How the strain along [11-20] under uniaxial stress sets the volume per atom of Ag5SnPbO6 (P312)

The question here is at which strain along [11-20] under uniaxial stress the volume per atom of Ag5SnPbO6 (P312) comes to 15.26 Å³, to within 0.01 Å³. Calculations with PBE in the unnamed plane-wave code are used to find it. Only the following settings can be computed: -2.25, -1.5, -0.75 and 0 %.

We start with 0 % and obtain 15.30 Å³. The result is too high. Physics helps with the next choice here: stretching a crystal usually gives it more volume. Following this, we move to -1.5 %, which gives 15.22 Å³.

Fitting a straight line to the last two points, we expect the target at roughly -0.75 %. The closest available choice, -0.75 %, yields 15.26 Å³. The result is within the tolerance of the target value, so no further runs are needed. In total the search took three runs.

Let us collect the runs from this section in one table, keeping the order in which they were done.

| strain (%) | volume per atom (Å³) |
|---|---|
| 0 | 15.30 |
| -1.5 | 15.22 |
| -0.75 | 15.26 |